**Mean nearest-neighbour distance of PbTiO3 (cubic perovskite) as a function of pressure**

The task is to find the pressure at which the mean nearest-neighbour distance of PbTiO3 (cubic perovskite) reaches 2.1286 Å, within 0.0020 Å. PBEsol calculations in CP2K 2026.2 provide the answer. The available runs cover 0, 2.5, 5, 7.5 and 10 GPa and no settings in between.

The first run, at 0 GPa, gives 2.1368 Å. The current result is too high, and pressure usually brings the atoms closer together. The search therefore tries 5 GPa next and obtains 2.1188 Å.

A straight line through the last two runs reaches the target at about 2.3 GPa. The nearest available setting is 2.5 GPa, which gives 2.1276 Å. That meets the target of 2.1286 Å within the tolerance, and the search stops.